Using SCAN+rVV10 in VASP, we search for the biaxial strain in the (0001) plane at which the minimum direct gap of Si3Ge3N8 (R3) equals 3.65 eV, give or take 0.03 eV. The crystal structures had been relaxed beforehand with a different method, PBEsol. Since calculations could be done at -1.5, -0.75, 0, +0.75 and +1.5 % only, the question must be answered among these values.

A first calculation at 0 % yields 3.53 eV. The result lies below the target, and the direction is not yet known, so we add a run at +1.5 %. It gives 3.15 eV. Fitting a straight line to the last two runs puts the target at about −0.47 %. We take −0.75 %, as close as we can get, and find 3.65 eV. We have thus reached 3.65 eV within the tolerance, and the search finishes here.